Calculations with PBEsol in the unnamed code were used to locate the share of Sc replaced by Al at which the lattice parameter a of ScN (rock salt) came to 4.194 Å, within 0.020 Å. Only the settings 0, 25, 50, 75 and 100 % were available for the calculations.

A first calculation was performed at 100 % and yielded 4.045 Å. With the first result too low at an end of the available range, all remaining candidates lay on a single side. 50 % was tried next and gave 4.297 Å.

A straight line through the last two runs reached the target at about 70 %. The nearest available setting, 75 %, gave 4.185 Å. This result, 4.185 Å at 75 %, satisfied the target of 4.194 Å, and the search ended after three runs.